Which of 12 crystals that contain indium had a band gap of 1.3 eV, within 0.1 eV? We calculated one candidate after another with PBEsol in ABINIT.

Earlier calculations had given the mean nearest-neighbour distance for every candidate, as listed below.

\begin{tabular}{lrr}
\hline
candidate & structure & mean nearest-neighbour distance (Å) \\
\hline
YInH6O6 & P-6 & 1.17 \\
In3AgAs2Se2 & P-4m2 & 2.62 \\
GaInO3 & R3m & 2.03 \\
In2Pb & antifluorite & 3.14 \\
YAl2Ga2InN6 & P1 & 1.95 \\
Sc2AlInN4 & C2/m & 2.16 \\
CuInS2 & P-4m2 & 2.33 \\
Ga2In2SbAsP2 & Cm & 2.48 \\
In2AsN & P-4m2 & 2.32 \\
ScInN2 & R-3m & 2.26 \\
GaIn3O6 & R3 & 2.05 \\
In4SeS3 & Pm & 2.54 \\
\hline
\end{tabular}

Among crystals that contain indium, earlier results had shown that the band gap was mostly smaller where the mean nearest-neighbour distance was larger. We used this to pick candidates.

First, In2AsN was calculated and gave 0.0 eV.

This was too low, so the next candidate had a smaller mean nearest-neighbour distance: YAl2Ga2InN6, at 1.95 Å. It gave 1.9 eV.

From a straight line through the two latest results, the target lay near a mean nearest-neighbour distance of 2.07 Å. We took GaIn3O6, at 2.05 Å, and obtained 1.3 eV.

With this result the crystal was identified, and the search was complete.